Screening crystals that contain indium for a crystal with a given formation energy

The question here is which of 10 crystals that contain indium has a formation energy of -1.325 eV/atom, within 0.060 eV/atom. The formation energy is calculated with PBEsol in the unnamed plane-wave code, one candidate at a time.

Earlier calculations give the mean nearest-neighbour distance for every candidate, as listed in the following table.

| candidate | structure | mean nearest-neighbour distance (Å) |
|---|---|---|
| Sc5InO9 | Cm | 2.0678 |
| MnIn2O4 | spinel | 2.0976 |
| InAuPd2 | P4/mmm | 2.8147 |
| In3Ag | P-3m1 | 3.0198 |
| YSc4InN6 | Pm | 2.2330 |
| In2Cu2TeSeS2 | P1 | 2.3805 |
| YInPt2As | P4/nmm | 2.6934 |
| In5SbAs2P2 | Imm2 | 2.6190 |
| Al3In5Sb6P2 | Pm | 2.5993 |
| Y2ScInN4 | C2/m | 2.3183 |

In earlier results for crystals that contain indium, the mean nearest-neighbour distance and the formation energy mostly rise together, those with a larger mean nearest-neighbour distance having a higher formation energy. We follow this trend in choosing. We begin with In5SbAs2P2, which gives -0.151 eV/atom. This is too high, so we turn to a crystal with a smaller mean nearest-neighbour distance: YSc4InN6, with 2.2330 Å. It gives -1.613 eV/atom. Joining the two most recent results by a straight line, the target should lie at a mean nearest-neighbour distance of roughly 2.3090 Å. We therefore try Y2ScInN4 (2.3183 Å) and obtain -1.358 eV/atom. This crystal is the one we were looking for, found after three runs.